We want the pressure that brings the lattice parameter a of TaAgW3 (Cm) to 13.1089 Å. A deviation of up to 0.0070 Å is accepted. The runs use SevenNet-l3i5, in SevenNet 0.13.0. Runs are only possible at 0, 2.5, 5 and 7.5 GPa.

The first run is at 0 GPa. It gives 13.2003 Å. So far the value is too high. Since pressure usually shortens the lattice parameters, the search moves to 2.5 GPa. The result is 13.1536 Å.

On a straight line through the last two results, the target lies at about 4.9 GPa. At 5 GPa, the nearest available setting, we get 13.1106 Å. This is within the tolerance, so the search ends.